Strain along [110] under uniaxial stress required for a given minimum direct gap of BaNaHfBiO6 (F-43m)

This search looks for the strain along [110] under uniaxial stress that gives BaNaHfBiO6 (F-43m) a minimum direct gap of 2.06 eV, allowing 0.01 eV. All runs are done in VASP 6.6.1 with r2SCAN. For this search, runs are limited to -2.25, -1.5, -0.75 and 0 %.

A first calculation at 0 % gives 1.98 eV. The first run used the outermost setting and gave a value that is too low. Only settings on one side remain, so the next run uses −1.5 %. It gives 2.04 eV. Fitting a straight line to the last two results puts the target near −2.00 %. The run is made at −2.25 %, the nearest available setting, and gives 2.06 eV. The result matches 2.06 eV within the tolerance. The search ends here.